# Which of the crystals that contain lithium has the wanted volume per atom

This search goes through 12 crystals that contain lithium for a volume per atom of 23.43 Å³, within 0.60 Å³. PET-MAD-S 1.6 calculations in UPET 0.3.1 treat one candidate at a time. Candidates with their known mean atomic mass:

| candidate | mean atomic mass (u) |
|---|---|
| LiCuBrCl (P3m1) | 46 |
| LiTl (Fd-3m) | 106 |
| Li2SnO3 (Cmc2_1) | 30 |
| Li2BrCl (P4/mmm) | 32 |
| Li9BiSb2 (Immm) | 43 |
| Li2AlGaTe4 (I-4) | 78 |
| LiMgPtSn (F-43m) | 86 |
| Li2Co3BiO8 (R-3m) | 38 |
| CsLiNb2Se6 (R32) | 80 |
| Li2BrF (Pmmn) | 28 |
| CaLiPb2 (F-43m) | 115 |
| LiYCu2P2 (P-3m1) | 47 |

Among crystals that contain lithium, a higher mean atomic mass has mostly gone with a larger volume per atom in earlier results. The choice follows this trend. The search starts with LiMgPtSn, which gives 16.64 Å³. Too low. Next comes CaLiPb2, with a higher mean atomic mass of 115 u. Result: 27.77 Å³. By a straight line through the two latest results, the target lies near a mean atomic mass of 104 u. LiTl, at 106 u, is nearest and gives 21.93 Å³. The search ends here without a match. Going by the results so far and the search rule, the wanted crystal should have a mean atomic mass between 106 u and 115 u. None of the untried candidates falls in that range. The closest result was that of LiTl, at 21.93 Å³.